**A search over biaxial strain in the (11-20) plane for a given density in CoCuSn2 (P-3m1)**

The question is at which biaxial strain in the (11-20) plane the density of CoCuSn2 (P-3m1) reaches 8.77 g/cm³, to within 0.01 g/cm³. We answer it by calculation with PBEsol in VASP. It is worth stating the constraint explicitly: the only settings available for runs are -2.4, -1.6, -0.8 and 0 %.

We begin at 0 % and obtain 8.65 g/cm³. The value so far is too low. Since stretching a crystal usually lowers its density, the next setting should lie on the side this indicates, and so we take -1.6 %, which gives 8.77 g/cm³. The result is close enough to the target of 8.77 g/cm³, and no further runs are needed.